## Which of the crystals that contain lanthanum has the maximum zone-centre phonon frequency without LO shift I want?

Using PBEsol in the unnamed plane-wave code, I searched 14 crystals that contain lanthanum for a maximum zone-centre phonon frequency without LO shift of 584 cm⁻¹, within 30 cm⁻¹, one calculation at a time.

I started from earlier calculations, which provide the volume per atom of every candidate, as listed below.

| candidate | structure | volume per atom (Å³) |
|---|---|---|
| LaCuO2 | R-3m | 17.681 |
| LaTaO4 | P2/c | 13.550 |
| LaZnAuSb2 | P3m1 | 26.831 |
| LaVO4 | I4_1/amd | 14.931 |
| LaWO4 | Cmmm | 14.236 |
| LaAl2BiO6 | R32 | 10.765 |
| LaScSn | I4/mmm | 28.403 |
| LaZnAuAs2 | P3m1 | 21.956 |
| LaSc2F9 | Cmmm | 19.158 |
| ThLa | CsCl type | 31.809 |
| LaMg2Zn2 | I4/mmm | 22.317 |
| LiLaGe | P6_3mc | 22.685 |
| La2CdCu | P4/mmm | 25.723 |
| La2ZnSi | Amm2 | 25.313 |

To pick the next candidate, I leaned on a pattern seen in earlier results for crystals that contain lanthanum: where the volume per atom is larger, the maximum zone-centre phonon frequency without LO shift is mostly lower.

I started with LaScSn, which gives 214 cm⁻¹. Since the value is too low, I chose LaSc2F9, with a volume per atom of 19.158 Å³, which is smaller. The result is 603 cm⁻¹. This is the crystal I was looking for, and the search ends after two runs.